This memo reports a search for the strain along [0001] under uniaxial stress at which NaYbS2 (R-3m) has a volume per atom of 21.33 Å³, to within 0.03 Å³. All runs use r2SCAN in VASP 6.6.1. Runs are available only at -2, -1, 0, +1 and +2 %.

Run 1 was made at 0 % and gave 21.62 Å³. At this stage the value is too high. Given that stretching a crystal usually gives it more volume, -1 % is the setting to try. It returns 21.48 Å³. From the last two points, a linear estimate places the target at about -2.1 %. The run at -2 %, the closest setting, returns 21.34 Å³. This lies within tolerance of the target of 21.33 Å³, and the search ends after three runs.